Which biaxial strain in the (001) plane brings the band gap of NaMgAs (P4/nmm) to 0.96 eV, within 0.01 eV? LDA calculations in CP2K are made at several settings to find out. The available settings are limited to -2, -1, 0, +1 and +2 %.

The run at +2 % comes first and gives 0.92 eV. An end-of-range setting was used first. Its value was too low, and only one direction was left open. The next run, at 0 %, gave 0.99 eV. A straight line through the last two runs reaches the target at about +0.9 %. The nearest available setting, +1 %, gives 0.96 eV. This meets the target of 0.96 eV within the tolerance, and the search stops after three runs.